At which biaxial strain in the (001) plane does the longitudinal speed of sound of Na2S (antifluorite) come to 5.354 km/s, within 0.010 km/s? We answer this with PBEsol calculations in Quantum ESPRESSO. Runs are available at -2, -1, 0, +1 and +2 % and at no other setting.

The first run, at -1 %, gives 5.430 km/s. This is too high, and one run does not show which way to go, so we try +1 % next. It gives 5.283 km/s. The linear estimate from the last two runs points to about 0.0 %, so we run at 0 %, the closest available setting. It yields 5.354 km/s. The value is close enough to the target, so the search concludes after three runs.